For Sb (R-3m), the in-plane stress depends on biaxial strain in the (0001) plane. The aim is a value of -0.85 GPa, within 0.20 GPa. The calculations are done with PBEsol in VASP 6.6.1. The settings at which a calculation may be performed are restricted to -2, -1, +1 and +2 %.

The first result is 1.90 GPa. It comes from the run at +2 %. So far the result was too high. It is known that more stretching needs more tensile stress. That pointed to -1 % as the next setting. The run gave -0.86 GPa. This result is within the tolerance. In total the search used two runs. The runs can be interpolated. They place the exact value of -0.85 GPa near -0.99 %.